### Determination of the pressure that yields a target band gap in HfWO5 (I4mm)

At which pressure does the band gap of HfWO5 (I4mm) attain 1.66 eV, within a tolerance of 0.01 eV? This question is addressed by PBE calculations in VASP. In the present work, only the settings 0, 3, 6 and 9 GPa were accessible to calculation.

An initial calculation at 0 GPa yields 1.55 eV.

A result that is too low at the outermost setting leaves only one direction open. The subsequent run therefore used 6 GPa, for which the value was 1.66 eV.

With this result inside the tolerance, the search is complete after two runs in total.